Tuning the density of Ag6AuPd (P4/mmm) by biaxial strain in the (001) plane

This search looks for the biaxial strain in the (001) plane giving Ag6AuPd (P4/mmm) a density of 11.67 g/cm³, with a tolerance of 0.01 g/cm³. Each run is an r2SCAN calculation in VASP. Only -2.4, -1.6, -0.8 and 0 % are on offer as run settings.

First run at −1.6 %: 11.73 g/cm³. 0 % was chosen next because stretching a crystal usually lowers its density and the last value was too high. It comes out at 11.62 g/cm³.

A straight line through the last two runs reaches the target at about −0.73 %. The nearest setting available is −0.8 %, which gives 11.67 g/cm³. That is within the tolerance of the target, so the search stops here after three runs.